# Which of the crystals that contain cerium has the wanted bulk modulus

Which of 10 crystals that contain cerium has a bulk modulus of 101.97 GPa, within 5.00 GPa? The bulk modulus is calculated for one candidate at a time with PET-OMat-S in UPET.

For each candidate, the mean nearest-neighbour distance is already known from previous calculations:

| candidate | mean nearest-neighbour distance (Å) |
|---|---|
| CeFeRuP2 (I-4m2) | 2.4578 |
| Ce4Cu2AuPd (Pmmm) | 2.9553 |
| LaCeB8C4 (I4/mmm) | 1.7677 |
| CeMg (CsCl type) | 3.3126 |
| Ce2GaSb4As (I4mm) | 3.1604 |
| CeFeCoGe2 (I-4m2) | 2.5075 |
| Ba2CeCrS6 (P4/mmm) | 2.6438 |
| CeNi2SiGe (I4mm) | 2.4866 |
| CeO2 (fluorite) | 2.3656 |
| Ce2AlFeO6 (P4/mmm) | 2.0559 |

The choice of candidate follows a pattern seen earlier for crystals that contain cerium. Where the mean nearest-neighbour distance is larger, the bulk modulus is mostly lower.

We begin with LaCeB8C4. Its bulk modulus comes out as 219.72 GPa.

Too high. The next candidate should have a larger mean nearest-neighbour distance, so we take Ba2CeCrS6 (2.6438 Å). Its result is 52.10 GPa.

The last two results, joined by a straight line, reach the target at a mean nearest-neighbour distance of about 2.3831 Å. Next comes CeO2, the closest left at 2.3656 Å, which gives 173.83 GPa.

A straight line through the last two results puts the target at a mean nearest-neighbour distance of about 2.5298 Å. Of the remaining candidates, CeFeCoGe2 comes nearest, with 2.5075 Å, and it gives 113.03 GPa.

No crystal meeting the condition was found in four runs. Taken together with the guiding rule, the results narrow the wanted mean nearest-neighbour distance to the interval between 2.5075 Å and 2.6438 Å. The untried candidates all lie outside it, so the search ends. The closest value obtained was 113.03 GPa, for CeFeCoGe2.